Which strain along [001] under uniaxial stress gives Pb5Se4S (Immm) a volume per atom of 29.74 Å³, within 0.02 Å³? Runs with PBE in VASP 6.6.1 settle the question. Calculations are available only at the following settings: 0, +1.2, +2.4 and +3.6 %.

At 0 %, the first run yields 29.46 Å³. The value so far is too low. Since stretching a crystal usually gives it more volume, the next run uses +2.4 %, which gives 29.73 Å³. The result meets the target of 29.74 Å³ within the tolerance, so no further run is needed. The search took two runs.